Aim of this series: the strain along [100] under uniaxial stress giving Al3Cu3WMo (Pmm2) a mean nearest-neighbour distance of 2.624 Å within 0.001 Å, found from runs with PBE in VASP 6.6.1. Only the settings -1.6, -0.8, 0, +0.8 and +1.6 % were available for runs.

First run at 0 %: 2.617 Å. So far the result was too low. It is known that stretching a crystal usually moves its atoms apart. On that basis +1.6 % was chosen next. It gave 2.624 Å. The result lay within the tolerance, so the search stopped there.